Which of 12 crystals of space group Cm has a minimum direct gap of 0.32 eV, within 0.07 eV? We calculate the minimum direct gap one candidate at a time with PW91 in GPAW. We relax the crystal structures with PBE before these calculations. The known mean atomic mass of every candidate appears in the following table.

| candidate | mean atomic mass (u) |
|---|---|
| Al3Ga2InN6 | 34.94 |
| Ge2Bi2Te5 | 133.47 |
| YAl2Ga4InN8 | 40.54 |
| SiGe3 | 61.49 |
| YGa4InN6 | 47.22 |
| ZnCd3S4 | 66.36 |
| ZnCd3Se4 | 89.81 |
| Sc3InO6 | 34.57 |
| Zn2Al3InO8 | 32.47 |
| SiGe | 50.36 |
| ZnCd3Te4 | 114.13 |
| LuGa3O6 | 48.01 |

We choose candidates using a trend from earlier results for crystals of space group Cm: where the mean atomic mass is higher, the minimum direct gap is mostly smaller. We begin with ZnCd3Se4 and obtain a minimum direct gap of 0.58 eV. This is too high, so we move to a crystal with a higher mean atomic mass: ZnCd3Te4, with 114.13 u. It gives 0.65 eV. ZnCd3Te4 moves the result away from the target, which shows the limits of the mean atomic mass as a guide. Since the value is too high, we try Ge2Bi2Te5, which has a higher mean atomic mass (133.47 u). It gives 0.36 eV. So this crystal is the one we look for, found after three runs.